Finding the biaxial strain in the (001) plane that gives ZrHf3CN3 (Pmm2) a chosen mean nearest-neighbour distance

In this example, the question is at which biaxial strain in the (001) plane the mean nearest-neighbour distance of ZrHf3CN3 (Pmm2) reaches 2.236 Å, within 0.003 Å. To answer it, we run calculations with PBEsol in VASP. You cannot pick any value you like here. Runs are possible at -3, -2, -1 and 0 %, and at no other settings.

The first calculation, at 0 %, gives 2.252 Å. So far the value is too high. Since stretching a crystal usually moves its atoms apart, the next setting should lie on the side this points to, so we try -2 %. It gives 2.218 Å. Next, we draw a straight line through the last two points. It meets the target near -0.9 %, so we run at -1 %, the closest setting, and get 2.238 Å. We are now within the tolerance, which ends the search after three runs.